# Pressure as a route to a target minimum direct gap in LiZnAs (half-Heusler)

The pressure is varied until the minimum direct gap of LiZnAs (half-Heusler) comes to 2.6 eV, within 0.1 eV. The runs use G0W0@PBE in VASP 6.6.1. Before these calculations, the structures had been relaxed with PBEsol. Only 0, 4, 8, 12 and 16 GPa are possible as settings for the runs.

The first run, at 0 GPa, gives 1.4 eV. An end setting was tried first, and the value it gave lies below the target. The remaining candidates are therefore all on one side. 4 GPa is next and yields 1.8 eV.

A straight line through the last two runs reaches the target at about 12.0 GPa. The nearest available setting is 12 GPa, which gives 2.3 eV. By a linear estimate from the last two runs, the target lies at about 16.8 GPa. The next run uses the nearest setting, 16 GPa, and gives 2.5 eV. This result is close enough to the target, so no further run is needed.

The runs above are gathered in one table, in the order of calculation.

```
pressure (GPa)  minimum direct gap (eV)
0                                   1.4
4                                   1.8
12                                  2.3
16                                  2.5
```